The question here is at which number of layers the band gap of In2SeS (R3m) reaches 1.15 eV, within 0.05 eV. We answer it with PBE+D3 calculations in PySCF 2.15.1. Structural relaxation was done beforehand with PBE+D3(BJ). Keep in mind that calculations can be run only at 1, 2, 3 and 4 layers, so the answer has to be one of these settings.

The search begins at 4 layers, with a result of 0.65 eV. Since the first run, at the very edge of the range, fell short of the target, the search could only move one way. The run at 3 layers followed and returned 0.84 eV.

We need to go further in the same direction, and 2 layers gives 1.13 eV. This meets the target of 1.15 eV within the tolerance, so no further runs are needed.